**Among crystals that contain oxygen: a crystal with a specified density**

Target: a density of 3.5 g/cm³, within 0.2 g/cm³, among 10 crystals that contain oxygen. Each candidate is calculated in turn using PBEsol+D3(BJ) in SIESTA. Listed below is the mean atomic mass of each candidate, known beforehand.

```
candidate  structure  mean atomic mass (u)
ZnSnO3           R-3                  46.4
LaSO            Cmce                  62.3
Na7LiO4        P-43m                  19.3
Sr2In2O5        Ima2                  53.9
Al2O3           C2/m                  20.4
MgCdH4O4        C2/m                  20.5
Si2GeSnO8         Pm                  31.3
LiAgBi2O6         R3                  62.9
SnO2          P6_222                  50.2
Si2N2O        Cmc2_1                  20.0
```

In crystals that contain oxygen, as earlier results show, a higher density mostly accompanies a higher mean atomic mass. The search uses this as a guide.

The first candidate is Si2GeSnO8, with a density of 5.6 g/cm³. That is too high. The next candidate has a lower mean atomic mass: Na7LiO4 (19.3 u), which gives 2.5 g/cm³. A straight line through the last two results puts the target at a mean atomic mass of about 23.2 u. Of those left, MgCdH4O4 comes nearest (20.5 u) and gives 4.1 g/cm³. Too high, so the search moves to a lower mean atomic mass and takes Si2N2O, with 20.0 u. The result is 2.9 g/cm³. Too low, so the search moves to a higher mean atomic mass and takes Al2O3, with 20.4 u. The result is 3.6 g/cm³. The search ends with this crystal, which meets the target after five runs.